Candidates: 13 crystals of three elements. Wanted: a band gap of 0.441 eV, tolerance 0.060 eV. The band gap is computed candidate by candidate with PBEsol in VASP.

The following table gives the formation energy of each candidate. All values come from earlier calculations.

```
candidate             formation energy (eV/atom)
In2AsN (Pmc2_1)                            0.013
NaSrP (half-Heusler)                      -0.789
Ge3SnS4 (Pmmm)                            -0.296
LiSbS3 (R3c)                              -0.401
LiSi2N3 (Cmc2_1)                          -1.293
TaSbS5 (Amm2)                             -0.235
Ga5InAs6 (Pmm2)                           -0.287
SrCd4Ir (Pmma)                            -0.154
GaIn3As4 (Pmm2)                           -0.212
Rb2NiO2 (I4/mmm)                          -1.138
MoTe2O9 (P-3m1)                           -1.189
CePt2Si2 (P4/nmm)                         -1.123
Pb2TeSe (R-3m)                            -0.452
```

The search relies on earlier results for crystals of three elements. In these, the band gap is mostly smaller where the formation energy is higher. The search starts with LiSi2N3, which gives 4.999 eV. That is too high. Next comes a crystal with a higher formation energy: In2AsN, at 0.013 eV/atom. It gives 0.000 eV. Drawing a straight line through the last two results gives a formation energy of about -0.102 eV/atom. SrCd4Ir, at -0.154 eV/atom, is the nearest candidate left. Its result is 0.000 eV. The result is below the target. Ge3SnS4 has a lower formation energy (-0.296 eV/atom) and is tried next. It gives 0.000 eV. That is too low. Next comes a crystal with a lower formation energy: Pb2TeSe, at -0.452 eV/atom. It gives 0.416 eV. The target was 0.441 eV. This crystal meets it. No further candidates are needed.